At which biaxial strain in the (100) plane does the mean nearest-neighbour distance of NiAu (C2/m) reach 2.54 Å, within 0.01 Å? I answer this with EAM calculations in LAMMPS. Only the following settings can be used for a run: -3, -2, -1 and 0 %.

The run at -2 % comes first and gives 2.57 Å. The value so far is too high. Since stretching a crystal usually moves its atoms apart, I moved to -3 %, which gave 2.55 Å. With that, the target is met and no further runs are needed.